## Finding the biaxial strain in the (0001) plane that gives Ga2InP3 (P3m1) the wanted minimum direct gap

So, for Ga2InP3 (P3m1), we're looking for the biaxial strain in the (0001) plane where the minimum direct gap comes out at 1.58 eV, within 0.01 eV. Each run is a G0W0@LDA calculation in ABINIT. Just so it's clear where the structures come from, they had been relaxed with PBEsol beforehand, not with the method used for these values. Before guessing, remember that the setting can only be 0, +0.5, +1 and +1.5 %, because those are the runs we are able to do.

Starting with 0 %, the result is 1.67 eV.

Look at where we started: an end of the range, and the value was already too high. Only one direction is left, so we go to +0.5 %, which gives 1.63 eV.

A linear estimate from the last two runs points to about +1.12 %. Taking the nearest available setting, +1 %, we get 1.58 eV.

And that does it. At +1 % the value is 1.58 eV, close enough to 1.58 eV, and it took three runs.